Which of 9 crystals that contain platinum has a volume per atom of 12.47 Å³, within 0.40 Å³? We calculate the volume per atom with PBEsol in VASP, one candidate at a time.

The following table shows the mean atomic mass, known in advance for every candidate.

| candidate | structure | mean atomic mass (u) |
|---|---|---|
| LiPdPt3 | R3m | 139.7 |
| CoPdPt2Si2Ge2 | I4mm | 94.6 |
| BaPtPb | P2_13 | 179.9 |
| ScAgPt2O4 | Immm | 75.9 |
| CoPd2PtGe4 | Pm | 94.7 |
| PtRhMo6 | P4/mmm | 109.2 |
| Fe13Pt3 | P4/mmm | 82.0 |
| PtGe3Te2Se2 | C2/m | 103.3 |
| LuPt4P2 | P4_2/mnm | 145.3 |

The choice follows a trend from earlier results for crystals that contain platinum: those with a higher mean atomic mass mostly have a larger volume per atom. The search starts with PtGe3Te2Se2, whose volume per atom comes out as 21.95 Å³. A lower mean atomic mass should bring the value down, so we try ScAgPt2O4 (75.9 u) and find 11.96 Å³. From a straight line through the last two results, the target corresponds to a mean atomic mass of about 77.3 u. Of the crystals left, Fe13Pt3 (82.0 u) fits best and returns 12.20 Å³. The search ends with Fe13Pt3, whose value of 12.20 Å³ meets the target. In total it needs three runs.